# Search over biaxial strain in the (0001) plane for a target mean nearest-neighbour distance in GeC (wurtzite)

Goal: find the biaxial strain in the (0001) plane at which GeC (wurtzite) has a mean nearest-neighbour distance of 1.96 Å within 0.01 Å, using PBEsol calculations in GPAW 26.7.0. At settings other than -1, 0, +1 and +2 %, no runs can be done.

First run: +1 %, giving 1.99 Å. The value so far is too high. Since stretching a crystal usually moves its atoms apart, the next run moves to 0 %, which gives 1.98 Å. Still short of the target, so the search continues to -1 %: 1.96 Å. That meets the target of 1.96 Å: -1 %, with 1.96 Å, after three runs.